This example asks at which biaxial strain in the (001) plane the density of ZrHfTiGeO8 (I-4) equals 6.79 g/cm³, to within 0.01 g/cm³. We answer it by calculations in UPET with PET-MAD-S 1.6+D3(BJ). Calculations are available only at the following settings: 0, +0.8, +1.6 and +2.4 %.

We start at 0 % and obtain 6.86 g/cm³. The value so far is too high. Since stretching a crystal usually lowers its density, the next setting should lie on the side this indicates, so we try +1.6 %. It gives 6.72 g/cm³. A straight line through the last two runs reaches the target at about +0.80 %. The nearest available setting is +0.8 %, which gives 6.79 g/cm³. This lies close enough to the target, and we stop here.